At which share of V replaced by Sn does the density of states near the Fermi level of V3MoO8 (Immm) reach 0.42 states/eV per atom, within 0.02 states/eV per atom? Calculations with LDA in SIESTA answer this. Runs are possible only at 0, 33.3, 66.7 and 100 %.

At 33.3 %, the first calculation gives 0.59 states/eV per atom. The value is too high. With only one run the direction is unknown, so the next run probes 0 % and gives 0.67 states/eV per atom.

Since the last step led away from the target, the search turns to 66.7 %, which gives 0.41 states/eV per atom. With this result inside the tolerance, the search for 0.42 states/eV per atom is complete. Interpolated setting for exactly 0.42 states/eV per atom: about 64.8 %.